# Selecting a crystal by mean nearest-neighbour distance among crystals of three elements

PET-MAD-S 1.6 calculations in UPET are run one candidate at a time to find which of 13 crystals of three elements has a mean nearest-neighbour distance of 1.80 Å, within 0.03 Å. The table lists the mean atomic mass of each candidate, which is already known.

```
candidate  structure  mean atomic mass (u)
In3Sb2P       I4/mmm                 103.2
GaIn3Bi4       P-43m                 156.3
Pb3SeS2         C2/m                 127.4
Mo2Si3Ge        P4mm                  58.1
TiV2H4        I4_1/a                  22.0
ZnSnP2         P-4m2                  61.5
Hg2TeS          Pmmn                 140.2
NbCr2Si6        C222                  40.6
Sc3InN4         Pmm2                  38.2
TiAl2Mo         P3m1                  49.4
HfSnO4      P2_12_12                  60.2
Cu4PbP10         R3m                  51.4
Mg3ZnSe4       P-43m                  56.8
```

Among crystals of three elements, a higher mean atomic mass has mostly gone with a larger mean nearest-neighbour distance in earlier results. The search uses this as a guide.

The first candidate is In3Sb2P, with a mean nearest-neighbour distance of 2.82 Å.

Too high. Next comes Sc3InN4, whose mean atomic mass is lower at 38.2 u, and it gives 2.14 Å.

TiV2H4 follows, as its mean atomic mass of 22.0 u is lower and the last result was too high. The result is 1.81 Å.

The search is complete, since this crystal's result is within the tolerance.